What biaxial strain in the (010) plane gives Ti2SiGe (Pmma) the mean nearest-neighbour distance we want?

We want the biaxial strain in the (010) plane at which Ti2SiGe (Pmma) has a mean nearest-neighbour distance of 2.5951 Å, to within 0.0010 Å, and we find it with SCAN calculations in VASP. The choice is limited to the settings that can actually be calculated, namely -1, 0, +1 and +2 %.

To begin with, a run at -1 % gives 2.5771 Å. Physics gives a clear hint here, since stretching a crystal usually moves its atoms apart. As the value so far is too low, the next step is 0 %, which yields 2.5874 Å. The linear estimate from the last two runs is about +0.7 %. The nearest setting to that is +1 %, and the run there gives 2.5949 Å. That is close enough, and the search ends.